## A survey of crystals that contain zinc for a chosen formation energy

We seek, among 12 crystals that contain zinc, a crystal whose formation energy equals -1.3218 eV/atom to within 0.0700 eV/atom, calculating the formation energy of each candidate in turn with MACE 0.3.16 using MACE-MPA-0.

The table below lists the mean nearest-neighbour distance of each candidate, taken from earlier calculations.

```
candidate    structure  mean nearest-neighbour distance (Å)
ZnPb3Se4          R-3m                               2.9678
Mg2ZnCdS2O2         Pm                               2.1344
ZnSnO3             R-3                               2.0627
LiZnFe2As2        P4mm                               2.4372
MgZnHgTe3         Imm2                               2.7725
MgZnPb6Se8        P2/m                               2.9742
HfZnCdSnO6          R3                               2.0726
ZnPbBi2O6           R3                               2.1570
Zn3Cd             Pmm2                               2.7661
Mn4Zn3Au        P4/mmm                               2.6528
EuZn2AlPt         Imm2                               2.6854
Zn6CdO7            R3m                               2.0116
```

Earlier results for crystals that contain zinc show that those with a larger mean nearest-neighbour distance mostly have a higher formation energy, and this trend guided the choice of candidates.

Mn4Zn3Au is taken as the first candidate and yields 0.0303 eV/atom. As the result exceeds the target, the search turns to a crystal with a smaller mean nearest-neighbour distance, namely ZnSnO3 (2.0627 Å), and obtains -1.6686 eV/atom. Joining the last two results by a straight line suggests a mean nearest-neighbour distance near 2.1832 Å. The nearest remaining candidate is ZnPbBi2O6, with 2.1570 Å, for which the result is -1.2766 eV/atom. This value matches the target of -1.3218 eV/atom within the tolerance, so this crystal is the one sought.